For Ti2NbVO8 (Cm), the biaxial strain in the (001) plane giving a strain normal to the plane of -0.692 %, to within 0.200 %, was sought through a series of calculations with PBEsol in VASP. The available settings were limited to -2, -1, +1 and +2 %, and no runs were made at other values.

A first calculation at -2 % yielded 1.757 %. +1 % was tried next and gave -0.720 %. It had been chosen because the value was too high and because a crystal that is stretched in a plane usually gets thinner across it.

With this value inside the tolerance, the search was complete after two runs. By interpolation between the runs, a result of exactly -0.692 % would correspond to about +0.97 %.